This search covers 14 crystals of space group R-3m, and the aim is a formation energy of -1.28 eV/atom within 0.10 eV/atom. Candidates are calculated one by one with SevenNet-l3i5 in SevenNet 0.13.0.

The table below lists the mean nearest-neighbour distance for each candidate, taken from earlier calculations.

```
candidate    mean nearest-neighbour distance (Å)
Li2Pd3TeO8                                 1.992
La2YH6F3                                   2.253
TaMoC2                                     2.216
LaLu3Zr4O14                                2.152
NbW                                        2.853
Al2Cu3Rh3                                  2.547
MgGa3Ni4                                   2.501
Na3Li2F5                                   2.206
InCuF4                                     2.222
TiSnC2                                     2.259
KInO2                                      2.294
MgGeP2                                     2.559
Hf2Cr3CN4                                  2.147
Rh3Si2Se2                                  2.437
```

The choice draws on earlier results for crystals of space group R-3m: those with a larger mean nearest-neighbour distance mostly show a higher formation energy. First in line is La2YH6F3, whose formation energy is -1.70 eV/atom. Since the result is below the target, the next candidate has a larger mean nearest-neighbour distance. The choice is KInO2 (2.294 Å), which gives -1.31 eV/atom. Thus the crystal being looked for is found after two runs.